**Si (diamond): finding the biaxial strain in the (001) plane that gives a chosen mean nearest-neighbour distance**

At what biaxial strain in the (001) plane does the mean nearest-neighbour distance of Si (diamond) reach 2.3535 Å, within 0.0010 Å? Calculations with PET-OMAD-S in UPET answer this question. Calculations can be run only at the settings -2.4, -1.6, -0.8 and 0 %.

At −1.6 %, the calculation yields 2.3392 Å. At this stage the value is too low. Because stretching a crystal usually moves its atoms apart, the search moves to −0.8 %. The result is 2.3460 Å. A linear estimate from the last two runs puts the target near +0.08 %. We run at 0 %, the closest available setting, and obtain 2.3528 Å. With this result the target is met within the tolerance. In total the search took three runs.

All of these runs are collected in the following table. They appear in the order in which they were carried out.

| strain (%) | mean nearest-neighbour distance (Å) |
|---|---|
| −1.6 | 2.3392 |
| −0.8 | 2.3460 |
| 0 | 2.3528 |